### Tuning the band gap of La2LuYO6 (P3m1) by biaxial strain in the (0001) plane

La2LuYO6 (P3m1), band gap. Want 3.35 eV, within 0.01 eV. Will scan biaxial strain in the (0001) plane. LDA calculations in PySCF. Note on geometry. Relaxed earlier with PBEsol, a different method. We can compute at -3, -2, -1 and 0 % and at no other settings.

First calculation at 0 % gives 3.42 eV.

The first run used the setting at one end of the range. Its value was too high. Only settings on one side are left, so −2 % is next. It gives 3.34 eV.

The result is within the tolerance. The search is finished after two runs.